The aim of this search is to find the number of layers at which the electron affinity of HfS2 (CdI2 type) reaches 5.54 eV, within 0.01 eV. Each setting is checked by a calculation with LDA in Quantum ESPRESSO. Before these calculations, the crystal structures had been relaxed with a different method, PBE+D3(BJ). No runs can be made between the listed settings, which are 1, 2, 3 and 4 layers.

A first calculation at 1 layer yields 5.43 eV. With the starting setting at the edge of what is available and its result below the target, the search can only proceed in one direction. It moves to 3 layers, where the calculation returns 5.52 eV. Since the last change helped but fell short, the setting is pushed further to 4 layers. The result there is 5.54 eV. This result lies within the tolerance around the target of 5.54 eV, so the search stops here after three runs.